Which of 11 crystals of space group P3m1 that contain silver has an elastic constant C12 of 95.8 GPa, within 5.0 GPa? Calculations with SevenNet-0 in SevenNet 0.13.0, one candidate at a time, can find out.

As a starting point, here is the formation energy of each candidate from earlier calculations.

| candidate | formation energy (eV/atom) |
|---|---|
| Cu2AgRu | 0.283 |
| Nb2Cu3Ag | 0.217 |
| ScAgS2 | −1.231 |
| NiAg2Pt | 0.096 |
| Al3NiAg | −0.322 |
| Co7Ag2Sn2Bi | 0.290 |
| AlCoAg | −0.009 |
| CuAgCl2 | −0.477 |
| InAg2Au | −0.001 |
| AgRh2Ru | 0.229 |
| Co6Ag5Ru3 | 0.248 |

A useful pattern holds for crystals of space group P3m1 that contain silver in earlier results: a higher formation energy mostly comes with a higher elastic constant C12.

1. The search starts with CuAgCl2, which gives 34.2 GPa.
2. Since the value is below the target, NiAg2Pt follows, its formation energy of 0.096 eV/atom being higher. It returns 159.1 GPa.
3. A straight line through the last two results puts the target at a formation energy of about −0.194 eV/atom. Of the candidates left, Al3NiAg comes nearest (−0.322 eV/atom), and it gives 104.9 GPa.

After three runs, the search ends without a match. Judging by the results so far and the rule that steered the search, the crystal being sought should have a formation energy between −0.477 eV/atom and −0.322 eV/atom, yet none of the untried candidates falls in that range. The nearest result came from Al3NiAg, at 104.9 GPa.